For RbKMg2F6 (P4/mmm), the question is which biaxial strain in the (001) plane gives a density of 3.485 g/cm³ within 0.005 g/cm³. Each run is a PET-OMat-S calculation in UPET. Calculations are available only at -2.4, -1.6, -0.8 and 0 %.

A first calculation at -2.4 % yields 3.591 g/cm³. The last result is too high. As stretching a crystal usually lowers its density, the next candidate is -1.6 %, whose run gives 3.555 g/cm³. By linear estimate from the last two runs, the target lies near -0.04 %. The run at 0 %, the closest setting available, gives 3.483 g/cm³. The result lies within the tolerance, and the search stops here.